Which biaxial strain in the (111) plane yields the wanted band gap for GaAl3As4 (P-43m)

Task: find the biaxial strain in the (111) plane at which the band gap of GaAl3As4 (P-43m) reaches 0.606 eV, within 0.030 eV. Calculations with PBEsol in GPAW answer this. Structures come from an earlier relaxation with PBE. The available settings are 0, +1.5, +3 and +4.5 %, and nothing in between can be run.

At 0 %, the first result is 0.977 eV.
Already at an end of the range, the first run gave a value that is too high. That leaves settings on one side only. Next is +1.5 %, which gives 0.795 eV.
By a linear estimate, the target lies near +3.1 %. The next run uses the nearest setting, +3 %, and returns 0.614 eV.
Here the search ends, since the result is within the tolerance.